## Finding the biaxial strain in the (10-10) plane at which SiGe (wurtzite) reaches the wanted maximum zone-centre phonon frequency without LO shift

Using PBEsol in GPAW, I looked for the biaxial strain in the (10-10) plane that brings the maximum zone-centre phonon frequency without LO shift of SiGe (wurtzite) to 398.3 cm⁻¹, to within 1.0 cm⁻¹. Keep in mind that we can run it at 0, +0.8, +1.6 and +2.4 %, and at no other setting.

I started at 0 %, which gave 407.1 cm⁻¹. Next comes +1.6 %, with a result of 400.5 cm⁻¹. The reason for this choice is that the first run, at an end of the available settings, gave a value that was too high, which leaves only one side open. Drawing a straight line through the last two results puts the target at roughly +2.13 %. The closest setting I could use was +2.4 %, and it gave 394.7 cm⁻¹. So no available setting works here. The results for the neighbouring settings +1.6 % and +2.4 % bracket 398.3 cm⁻¹, but both miss the tolerance. +1.6 % is the closer one, giving 400.5 cm⁻¹. If we join the two results with a straight line, it reaches 398.3 cm⁻¹ at about +1.90 %.